Finding a crystal with a chosen formation energy among crystals of space group P2/m

Which of 13 crystals of space group P2/m has a formation energy of -2.70 eV/atom, within 0.10 eV/atom? The formation energy is calculated for one candidate at a time with r2SCAN in the unnamed code. For each candidate, the mean nearest-neighbour distance is already known from earlier calculations:

| candidate | mean nearest-neighbour distance (Å) |
|---|---|
| Ni2CuAuSn4 | 2.584 |
| GeSn3O8 | 1.985 |
| Si2GeSnO8 | 1.818 |
| Ta5Nb | 2.850 |
| HfTiW2O8 | 1.988 |
| In4Co7Au | 2.584 |
| Ti3NbO8 | 1.967 |
| LuVMo2 | 2.661 |
| BaSrZrHfO6 | 2.219 |
| Sc5InN6 | 2.240 |
| HfVMo2 | 2.671 |
| Ta3Ag | 2.743 |
| In4Ni7Au | 2.572 |

Among crystals of space group P2/m, a larger mean nearest-neighbour distance has mostly gone with a higher formation energy in earlier results, and the search uses this as a guide.

The first candidate is In4Co7Au, with a formation energy of 0.20 eV/atom.

Since the value is too high, the search turns to a smaller mean nearest-neighbour distance, choosing Ti3NbO8 (1.967 Å). It gives -3.19 eV/atom.

A linear estimate places the target at a mean nearest-neighbour distance of about 2.056 Å. The nearest candidate still available is HfTiW2O8, with 1.988 Å, and its result is -2.67 eV/atom.

This is the crystal the search was looking for, found after three runs.